For AlRu (CsCl type), the longitudinal speed of sound depends on share of Al replaced by Si. Which value gives 6.707 km/s, within 0.020 km/s? PET-OMAD-S calculations in UPET 0.3.1 decide. For this search, the available settings are 0, 25, 75 and 100 %. Values in between cannot be calculated.

At 100 %, the first run gives 6.784 km/s. At the end of the range, the first run gave a value that is too high. That leaves settings on one side only. Next is 75 %, which gives 6.708 km/s. That is close enough to 6.707 km/s. The search stops after two runs.